### Choosing the biaxial strain in the (010) plane for a wanted minimum direct gap of SnPbF4 (C222_1)

The minimum direct gap of SnPbF4 (C222_1) should come to 3.123 eV, within 0.007 eV. Runs with LDA in CP2K 2026.2 search for the biaxial strain in the (010) plane that gives it. Relaxation of the structures was done earlier with r2SCAN, not with the method used here. We can run at -2, -1, 0, +1 and +2 % only.

A first run at -2 % yields 3.071 eV. The opening run took the outermost setting and fell short of the target. This leaves a single direction open. Moving to 0 % gives 3.136 eV. The target lies between the results at -2 % and 0 %, so the next run is at -1 %, between them: 3.101 eV. No setting meets the target 3.123 eV. The neighbouring settings -1 % and 0 % bracket it without either result falling within tolerance, and 0 % comes closest with 3.136 eV. Linear interpolation between them puts the target near -0.4 %.